Cd6SeS5 (Cm): solving for the share of S replaced by Te that yields a given formation energy

Goal of this workflow: a formation energy of -0.43 eV/atom (within 0.01 eV/atom) for Cd6SeS5 (Cm), reached by adjusting the share of S replaced by Te. Each run is a PBEsol calculation in VASP 6.6.1. Calculations are possible at 0, 20, 60, 80 and 100 %, and at no other settings.

Running at 100 % first, we obtain -0.40 eV/atom.

With the first run at the end of the range already too high, every remaining candidate lies on one side. The workflow picks 60 % and obtains -0.46 eV/atom.

A straight line through the last two runs reaches the target at about 80 %. The nearest available setting is 80 %, which gives -0.43 eV/atom.

That is close enough to -0.43 eV/atom, and the search ends after three runs.